A search among films with (0001) faces for a wanted ionisation energy

There are 13 films with (0001) faces to choose from. The aim is an ionisation energy of 6.164 eV, within 0.200 eV. Candidates are calculated one after the other with r2SCAN in VASP.

We begin with known results. Earlier calculations provide the band gap of each candidate, as listed below.

```
candidate       crystal structure                               film  band gap (eV)
SiO2(0001)                 P3_221                             10.9 Å           4.45
Si2Ge2Cl(0001)                  –  13 Å, H-capped, Cl at the surface           0.73
MgCuO3(0001)                  R-3                              9.1 Å           0.47
Sr3CrN3(0001)              P6_3/m                              5.2 Å           0.50
BeF2(0001)                 P3_121                             10.4 Å           7.96
LaOF(0001)                   R-3m                             20.1 Å           4.53
GaAs(0001)                   R-3m                              6.7 Å           1.08
Na3Bi(0001)              P6_3/mmc                             14.4 Å           0.47
Zr2HfS6(0001)               P-3m1                              8.7 Å           0.98
Na3Sb(0001)              P6_3/mmc                             14.3 Å           1.03
MgTiO3(0001)                  R-3                              9.2 Å           4.13
SiSn(0001)                  P-6m2                    7.0 Å, H-capped           0.74
Y2O3(0001)                  P-3m1                             17.4 Å           4.83
```

We draw on earlier results for films with (0001) faces. In these, a larger band gap usually comes with a higher ionisation energy. The search is guided accordingly.

The first candidate is BeF2(0001). Its ionisation energy comes out as 10.156 eV.

The result lies above the target. We therefore turn to a crystal with a smaller band gap: MgTiO3(0001), at 4.13 eV. Its value is 6.040 eV.

The search is complete after two runs. This is the crystal sought.